Which of 10 crystals of space group P4/mmm has a formation energy of −1.4818 eV/atom, within 0.0800 eV/atom? The formation energy is calculated for one candidate at a time, with PBE in GPAW. Earlier calculations provide the mean nearest-neighbour distance of all candidates. They are collected in the table below.

```
candidate    mean nearest-neighbour distance (Å)
KNb2BiO6                                  2.1843
Ba2InAgO4                                 2.2610
BaPdO2                                    2.2627
TiGa                                      2.8157
Li2Mg3As2Se                               2.6850
FeSn2                                     2.7504
La2MgCu                                   3.2409
SrFeSe2N                                  2.3789
ScH2F                                     1.9664
CaSc2HfO6                                 2.1337
```

Earlier results for crystals of space group P4/mmm show that those with a larger mean nearest-neighbour distance mostly have a higher formation energy. This trend guided the choice of candidates.

The first calculation, for KNb2BiO6, gives −2.0970 eV/atom.

The result is below the target. So the next candidate has a larger mean nearest-neighbour distance: SrFeSe2N, at 2.3789 Å. It gives −0.4474 eV/atom.

A straight line through the two latest results points to a mean nearest-neighbour distance near 2.2569 Å. Ba2InAgO4 has a mean nearest-neighbour distance of 2.2610 Å, the closest among those left. The result is −1.7998 eV/atom.

A linear estimate from the last two results gives a mean nearest-neighbour distance of about 2.2887 Å. The closest remaining crystal is BaPdO2, at 2.2627 Å. Its result is −1.5074 eV/atom.

The crystal meets the condition. The search took four runs.